Finding the share of Mg replaced by Zn at which MgO (rock salt) has the desired static permittivity

The aim is to find the share of Mg replaced by Zn at which the static permittivity of MgO (rock salt) comes to 10.2, within 0.8. Calculations with PBEsol in VASP are used for this. Runs can be carried out at the following settings only: 0, 25, 50, 75 and 100 %.

A first run is made at 50 %. It gives 16.1.

The value is too high, but a single run does not indicate the direction. A second run at 0 % gives 10.0.

This value meets the tolerance, and no further runs are needed.

Interpolating between the runs gives about 1.6 % for a value of exactly 10.2.